**Search over strain along [100] under uniaxial stress for a wanted volume per atom of ScGa2InN4 (Pm)**

Calculations with PBE in the unnamed plane-wave code determine the strain along [100] under uniaxial stress that brings the volume per atom of ScGa2InN4 (Pm) to 13.735 Å³ within 0.020 Å³. The available settings are limited to 0, +1.5, +3 and +4.5 %.

The first run, at 0 %, gives 13.432 Å³. As stretching a crystal usually gives it more volume, a value that is too low points to +3 %. That run gives 13.636 Å³. By a straight line through the last two runs, the target lies at about +4.5 %. Run at +4.5 %, the nearest available: 13.744 Å³. That matches 13.735 Å³ within tolerance, and the search stops here, after three runs.